Which of 11 crystals of space group P4/mmm has a formation energy of −0.9338 eV/atom, within 0.1000 eV/atom? To answer this, the formation energy is calculated for one candidate at a time with PBEsol in Quantum ESPRESSO 7.5. Earlier calculations provide the mean nearest-neighbour distance of every candidate, as listed in the following table.

| candidate | mean nearest-neighbour distance (Å) |
|---|---|
| SrGe2PbO6 | 2.0666 |
| Mg3BN3 | 1.7561 |
| Sr2VAlO6 | 2.0184 |
| ZrTi2Pb3O9 | 2.1251 |
| Rb2CaZnF6 | 2.2486 |
| NaAgO | 2.3826 |
| Zr2HfTiN4 | 2.2347 |
| Mg2ZnPd | 2.7584 |
| La2AlNiO6 | 2.0373 |
| GePb3S4 | 2.8001 |
| SnPbSO2 | 2.3107 |

Among crystals of space group P4/mmm, a larger mean nearest-neighbour distance has mostly gone with a higher formation energy in earlier results, and the choice of candidates is guided by this.

The first candidate is Zr2HfTiN4, with a formation energy of −1.9215 eV/atom.

Too low, so the search moves to a larger mean nearest-neighbour distance. NaAgO, at 2.3826 Å, yields −0.5017 eV/atom.

A linear estimate from the last two results places the target at a mean nearest-neighbour distance of about 2.3376 Å. The nearest remaining candidate is SnPbSO2, at 2.3107 Å, which yields −0.9101 eV/atom.

The search therefore ends here, after three runs, with this crystal as the answer.